We want to find the biaxial strain in its plane at which HfSe2 (single layer) has an ionisation energy of 6.324 eV, give or take 0.004 eV. The runs use PBEsol in the unnamed code. Only the following settings are available for runs: -1, -0.5, 0, +0.5 and +1 %.

Running at 0 % first, we obtain 6.343 eV. Too high so far. A second run at +0.5 % will show which direction to take, and it gives 6.355 eV. A straight line through the last two runs reaches the target at about −0.79 %. The nearest available setting is −1 %, which gives 6.276 eV. The results at −1 % and 0 % lie on either side of the target. A run at −0.5 %, between them, gives 6.325 eV. The result falls within the tolerance, which completes the search.